The aim is to find the biaxial strain in the (0001) plane at which the mean nearest-neighbour distance of ZrN (NiAs type) equals 2.261 Å to within 0.002 Å. Calculations were performed with PBEsol in VASP. Within this data set, the setting takes the values -1.6, -0.8, 0, +0.8 and +1.6 % only.

The first run, at 0 %, gives 2.278 Å. It is known that stretching a crystal usually moves its atoms apart. As the value so far is too high, the next run used -1.6 % and yielded 2.262 Å. The deviation from the target of 2.261 Å is within the tolerance, and the search ends after two runs.